Target for this search: a minimum direct gap of 3.41 eV for B3PN2 (I-4m2), within 0.03 eV, set by choosing the strain along [100] under uniaxial stress. The runs are done with GFN1-xTB in tblite 0.8.0. We can run the calculations at 0, +1.5, +3 and +4.5 %, and at no other settings.

Starting at 0 %, the calculation gives 3.95 eV.

Starting from an end setting gave a result that is too high. The search therefore proceeds in the one direction left open, to +3 %, where the result is 3.73 eV.

That step went the right way but not far enough, so the next run is at +4.5 %. It gives 3.39 eV.

The search is complete after three runs, since the value meets the tolerance.

Between the runs, an interpolation puts exactly 3.41 eV at about +4.41 %.